A search for maximum zone-centre phonon frequency without LO shift among crystals of space group Fm-3m

Which of 9 crystals of space group Fm-3m has a maximum zone-centre phonon frequency without LO shift of 912.7 cm⁻¹, within 20.0 cm⁻¹? The maximum zone-centre phonon frequency without LO shift is calculated with r2SCAN in the unnamed plane-wave code, one candidate at a time. For every candidate, earlier calculations provide the volume per atom, listed below.

| candidate | volume per atom (Å³) |
|---|---|
| YNbCd2O6 | 14.037 |
| GeF3 | 16.318 |
| ThB12 | 8.437 |
| HfZn3 | 15.706 |
| Cs2PtCl6 | 30.682 |
| Cs2AlAgCl6 | 26.799 |
| Sr2ZrPbO6 | 14.636 |
| Ca6SnBiN2 | 23.281 |
| CaTiF6 | 17.492 |

Among crystals of space group Fm-3m, a larger volume per atom has mostly gone with a lower maximum zone-centre phonon frequency without LO shift in earlier results. That is used here to pick candidates.

The first candidate is HfZn3, with a maximum zone-centre phonon frequency without LO shift of 188.4 cm⁻¹. That is too low, so a crystal with a smaller volume per atom is next: YNbCd2O6, whose volume per atom is 14.037 Å³. It gives 900.9 cm⁻¹. This crystal fits the target, and the search ends here.